Determination of the share of Zn replaced by Cd at which ZnO (rock salt) attains a target density

It was to be determined at which share of Zn replaced by Cd the density of ZnO (rock salt) comes to 6.9 g/cm³ within 0.1 g/cm³. Calculations were performed with VASP at the r2SCAN level. For this search, computations are limited to the settings 0, 25, 50, 75 and 100 %.

The first run, at 25 %, gave 7.2 g/cm³.

With the value above the target and only one run available, a second point was required. At 75 %, 7.8 g/cm³ was obtained.

As the last step was in the wrong direction, 0 %, on the other side, was tried next. The result was 6.9 g/cm³.

The target of 6.9 g/cm³ is thus met within the tolerance, and the search is ended after three runs.